**Finding a crystal with a given effective hole mass among crystals of space group Imm2**

We search 13 crystals of space group Imm2 for a crystal whose effective hole mass is 1.3 mₑ to within 0.1 mₑ. Each candidate is calculated separately with r2SCAN, using VASP.

For each candidate, the minimum direct gap is available from earlier calculations:

| candidate | minimum direct gap (eV) |
|---|---|
| Cd5SeS4 | 1.3 |
| Mg5Hg2Te6Se | 1.6 |
| CsRbO2 | 2.2 |
| In3As2P | 0.4 |
| Zn2CdHg2Te5 | 0.5 |
| ZnCd2SeS2 | 1.6 |
| AlGa4As4P | 1.4 |
| Ba3In2Se3O3 | 0.8 |
| GaB2P3 | 1.1 |
| Al2SeS2 | 1.6 |
| Hf2SiGeO8 | 3.2 |
| As3N5 | 2.1 |
| Si7Ge3 | 1.1 |

The choice is guided by earlier results for crystals of space group Imm2, in which a larger minimum direct gap mostly goes with a larger effective hole mass. Si7Ge3 is the first candidate. Its result is 0.2 mₑ. The result is too low. Going to a larger minimum direct gap leads us to CsRbO2 (minimum direct gap 2.2 eV), with a result of 2.0 mₑ. The result is too high. Going to a smaller minimum direct gap leads us to AlGa4As4P (minimum direct gap 1.4 eV), with a result of 0.2 mₑ. We next take As3N5, whose minimum direct gap of 2.1 eV is closest to the linear estimate of 1.9 eV from the last two results. It gives 1.4 mₑ. That is within the tolerance, so the search ends with this crystal.